The target is a lattice parameter b of 17.31 Å for LaGa2Ni (Cmmm), with a tolerance of 0.02 Å. The pressure is varied, and each setting is calculated with PBEsol in VASP. Only the values 0, 3, 6 and 12 GPa can be sampled in the calculations.

A first run at 0 GPa yields 17.44 Å. The value is too high at this point. We moved to 6 GPa, since pressure usually shortens the lattice parameters. The new value is 17.18 Å. A linear estimate from the last two runs puts the target near 3.0 GPa. The closest setting is 3 GPa. It gives 17.30 Å. This is within the tolerance of the target. The search ends here.